A crystal with the wanted minimum direct gap among crystals that contain germanium

Using rSCAN in VASP, we calculate the minimum direct gap of 12 crystals that contain germanium one by one until one reaches 0.839 eV within 0.200 eV. All calculations use structures relaxed with PBEsol.

The mean atomic mass of each candidate is already known:

```
candidate,mean atomic mass (u)
SiGeSn2O8 (Pmmm),38.84
SiGeO4 (P6_3mc),27.45
ZrTiGe2O6 (R3m),38.03
WGeO5 (I4mm),48.07
TiGe2SnO6 (P4/mmm),40.78
Ge5Te3S2 (Cm),81.01
Cs2Ge2Br3Cl3 (P-4m2),75.71
Si3Ge (P-4m2),39.22
Si5GeN8 (Pm),23.22
GeSnO4 (Cmmm),42.56
Ge4SnTe3Se2 (Cm),95.00
TiGeO4 (Cmmm),30.75
```

Among crystals that contain germanium, a higher mean atomic mass has mostly gone with a smaller minimum direct gap in earlier results, and the choice follows this.

Starting with SiGeSn2O8, we obtain a minimum direct gap of 1.690 eV.

This is too high, so next is a crystal with a higher mean atomic mass: WGeO5, with 48.07 u. It gives 2.640 eV.

WGeO5 breaks the rule of thumb, moving the result away from the target. So mean atomic mass is not all that counts, and the search goes on. Since the value is too high, we pick Ge5Te3S2, whose mean atomic mass is higher at 81.01 u. The result is 0.557 eV.

A straight line through the last two results meets the target at a mean atomic mass of about 76.55 u, so we calculate Cs2Ge2Br3Cl3, the nearest remaining at 75.71 u, and get 0.667 eV.

This crystal fits the target within tolerance, so the search stops here.